Our question: at what thickness of a film with (100) faces does the minimum direct gap of GaInAs2 (Pmn2_1) reach 1.26 eV, within 0.05 eV? We answer it with PBEsol calculations in VASP 6.6.1. Runs are possible at 4.1, 8.3, 12.4 and 16.5 Å, and at no other setting.

Run one, at 16.5 Å, gives 0.66 eV. The first run sat at the edge of the available settings. Its result was too low, so every remaining candidate lies on one side. We try 12.4 Å and get 0.90 eV. We moved toward the target but stopped short. The next run is at 8.3 Å, further on. The result is 1.27 eV. This is within the tolerance, and the search ends. In total we made three runs.